## Screening crystals of space group P4/mmm for a crystal with a given Debye temperature

Which of 12 crystals of space group P4/mmm has a Debye temperature of 448.13 K, within 20.00 K? We answer this by calculating candidates one by one with MACE-MPA-0 in MACE.

We begin from the volume per atom of each candidate, known from earlier calculations and shown in the table below.

```
candidate	volume per atom (Å³)
Al4CuIr	16.74
TaNbC2	11.31
Ta2CuW	16.19
KLaTi2O6	12.21
Ba2HfRuO6	14.21
VNiPt	15.18
Sc2CoSn	19.05
Y2BiSb	31.01
Ba2TiNbO6	13.79
KLaRu2O6	12.75
LaHf2AgO6	13.87
SmTiSO2	14.84
```

Earlier results help here. Among crystals of space group P4/mmm, those whose volume per atom is larger mostly have a Debye temperature that is lower, and this guides the choice.

1. For Al4CuIr, the first candidate, the result is 391.79 K.
2. Being below the target, this points to a smaller volume per atom, so we try SmTiSO2 at 14.84 Å³. It yields 403.91 K.
3. The value lies below the target, so the next candidate should have a smaller volume per atom. We choose KLaRu2O6 (12.75 Å³) and obtain 434.02 K.

It matches the target of 448.13 K, and the search stops with this crystal.